For ZrHfO4 (Cmmm), the pressure is to be found at which the volume per atom equals 12.33 Å³ within 0.03 Å³. Runs are made with PBEsol in VASP. Only the settings 0, 4, 8 and 12 GPa can be used for runs.

A first calculation is made at 0 GPa, with the result 12.53 Å³. The current value being too high, the next setting is taken on the side indicated by the fact that pressure lowers the volume per atom. At 4 GPa, 12.31 Å³ is found. The tolerance is met, and no further runs are needed. In all, two runs were made. Interpolation between the calculated points places exactly 12.33 Å³ at roughly 3.64 GPa.